**Finding the biaxial strain in the (11-20) plane that gives GaIn4As3P2 (R3m) a chosen density**

At which biaxial strain in the (11-20) plane does the density of GaIn4As3P2 (R3m) reach 5.05 g/cm³, within 0.01 g/cm³? Calculations with PBEsol in CP2K 2026.2 answer the question. Calculations are available only at -0.5, 0, +0.5 and +1 %.

The calculation at 0 %, the first in the series, gives 5.11 g/cm³. The value found up to this point is too high. Stretching a crystal usually lowers its density, so the search moves to +1 %, where the result is 5.05 g/cm³. Since the value is now within the tolerance, no further runs are needed. The search took two runs in all.